# Solving for the pressure at which Re (hcp) reaches a target bulk modulus

The target is a bulk modulus of 365 GPa for Re (hcp), within 2 GPa. The setting to vary is the pressure. Each run uses PET-OMAD-S in UPET 0.3.1. We can run the calculation at 0, 2, 4 and 8 GPa, and at no other setting.

The search begins at 0 GPa. This gives 331 GPa. An extreme setting was tried first. The value there is too low. Only one direction is left open. Setting 4 GPa is run next. It yields 343 GPa.

The step helped, but not enough. We continue to 8 GPa. This gives 364 GPa. The result is close enough to 365 GPa. No further run is needed.